I used TPSS in VASP 6.6.1 to find which of 8 crystals of space group R-3m reaches a net spin moment per atom of 1.417 μB. The tolerance was 0.060 μB, and each run covered one candidate. Before these calculations, the structures were relaxed with PBE. From earlier calculations we have the density of states near the Fermi level for each candidate:

| candidate | DOS within 0.2 eV of the Fermi level (states/eV per atom) |
|---|---|
| Mn2CdFe4Pb | 1.14 |
| TaVGe2 | 1.04 |
| CoAg3 | 0.59 |
| MgCuO2 | 0.80 |
| Mn2CdFe4Ge | 1.25 |
| PrCuO2 | 1.11 |
| Mn2GaAg4Si | 0.32 |
| Mn2CdFe4Sn | 1.19 |

I went by a trend seen in earlier results for crystals of space group R-3m. Those with a higher density of states near the Fermi level mostly have a larger net spin moment per atom.

The first candidate is TaVGe2. Its net spin moment per atom comes out as 0.277 μB. Too low, so I picked Mn2CdFe4Ge, whose density of states near the Fermi level is higher at 1.25 states/eV per atom. Its result is 1.441 μB. That settles it, after two runs in total.